Finding the thickness of a film with (001) faces at which Ti2N (I4_1/amd) reaches a target surface energy

Question: at which thickness of a film with (001) faces does the surface energy of Ti2N (I4_1/amd) reach 1.98 J/m², within 0.01 J/m²? Calculations with PBEsol in Quantum ESPRESSO answer it. Runs are possible only at 4.4, 6.6, 8.8 and 11 Å.

We start at 11 Å and get 2.17 J/m². The opening run takes an extreme setting. Its value comes out too high, so only the settings on one side stay in play. Next is 6.6 Å, which gives 2.15 J/m².

The step moves toward the target but stops short, so we go further, to 4.4 Å, and obtain 1.98 J/m². The result is close enough to the target of 1.98 J/m². The search stops here.